This page follows a search among 12 crystals that contain sodium for a band gap on the k-point mesh of 3.8 eV, within 0.2 eV. Each candidate gets its own PBE+U calculation in VASP. Zero stands for any gap under 0.1 eV. The table below lists the formation energy of each candidate from earlier calculations.

```
candidate    structure  formation energy (eV/atom)
NaCo4BiO7       Cmc2_1                       -1.42
Na2ZnFeF7         Ima2                       -2.80
Na2CoNiO3         C2/c                       -1.35
NaCoAsO4           R-3                       -1.78
Na6CrNi5O12        P-1                       -1.50
Na5Ni9O16         P2/m                       -1.22
Na4CrF7          F-43m                       -2.92
Na2LiCrF6        Fm-3m                       -3.07
NaCr7O12          Im-3                       -2.10
NaCrAgO3          Fddd                       -1.54
NaVOF3            C2/m                       -2.92
NaTi2NiF11        C2/m                       -3.36
```

Among crystals that contain sodium, a higher formation energy mostly goes with a smaller band gap on the k-point mesh, according to earlier results. This guides which candidate we try. The first candidate is NaCrAgO3, and its band gap on the k-point mesh comes out as 0.2 eV. The result is too low. Next comes NaTi2NiF11, whose formation energy is lower at -3.36 eV/atom, and it yields 3.7 eV. This is the crystal we look for, and no further candidates are needed.